Aim: find the biaxial strain in the (0001) plane at which InCuTe2 (R3m) has a volume per atom of 28.87 Å³, within 0.06 Å³. Calculations with PBEsol in VASP 6.6.1. Settings that can be run are limited to -1.6, -0.8, 0, +0.8 and +1.6 %.

Initial setting 0 %. Result: 29.48 Å³. The value is too high. Stretching a crystal usually gives it more volume, so the search moves to −0.8 %, which gives 29.17 Å³. A straight line through the last two runs reaches the target at about −1.57 %. Nearest available setting −1.6 %: 28.86 Å³. The target was 28.87 Å³, and this result is within tolerance. Done.